Search among crystals that contain iron for a target net spin moment per atom

The search covers 13 crystals that contain iron, with a target net spin moment per atom of 1.683 μB and a tolerance of 0.070 μB. Calculations are made with PBE in VASP 6.6.1, one candidate at a time. From previous calculations, the mean nearest-neighbour distance is available for each candidate. These values are given below.

```
candidate,structure,mean nearest-neighbour distance (Å)
FeNi2B3,C2/m,1.957
LiNbFeO4,Imma,2.022
La2Ga4FeNi,Amm2,2.659
ErFeNiSi2,I-4m2,2.434
ZnGaFe6,P2/m,2.479
Fe2CoNi2,Imm2,2.489
MgFe2O4,I4_1/amd,2.005
MnFe2Ni9,P4/mmm,2.494
FeCoB2,Pmn2_1,1.960
Fe4BiP,P4mm,2.350
FeCoNiPt,Pmmm,2.580
SrFeC2N,P4/mmm,2.084
Mn2Fe2Ni3Pd,Pmmm,2.538
```

The choice is guided by a trend seen in earlier results for crystals that contain iron: the mean nearest-neighbour distance and the net spin moment per atom mostly rise together.

First, FeCoB2 is calculated. Its net spin moment per atom is 0.279 μB.

The result is too low. ZnGaFe6, whose mean nearest-neighbour distance is larger at 2.479 Å, follows and gives 1.725 μB.

The search among the crystals ends here, since this one fulfils the condition.